Which of 13 crystals of 5 elements has a band gap of 3.19 eV, within 0.10 eV? To find out, we calculate the band gap with PBEsol in VASP 6.6.1, one candidate at a time.

The formation energy of every candidate is known from previous calculations. Here they are:

```
candidate,structure,formation energy (eV/atom)
MgTiZnSnO6,R3,-2.33
CsKAgSbCl6,P4_2/mmc,-1.27
YAl4Ga4InN10,Pm,-0.71
CaZrSnPbO6,F-43m,-2.38
CsRbSn2Pb2O7,P3,-1.48
ZnCd4HgTe4Se2,P3m1,-0.36
TiZnCdSnO6,R3,-1.97
SnPb3TeSe2S,Pmm2,-0.46
LaTiTaNbO8,P2,-3.03
Na2Li2Ta3NbO12,R3,-2.71
Cd2GeSnAsP3,Pc,-0.03
Mg2BeCd2HgS6,Pm,-0.84
NaLiLa2Ti4O12,I4/mmm,-3.15
```

Past results for crystals of 5 elements point the way, since a higher formation energy in these crystals has mostly come with a smaller band gap. The search begins with Mg2BeCd2HgS6, giving 1.58 eV. The result is below the target, so we turn to a crystal with a lower formation energy, namely TiZnCdSnO6 (-1.97 eV/atom), which gives 2.31 eV. That is too low, so the next pick has a lower formation energy: Na2Li2Ta3NbO12, at -2.71 eV/atom. It gives 3.19 eV. With this result, the search is over: this is the crystal we wanted, found after three runs.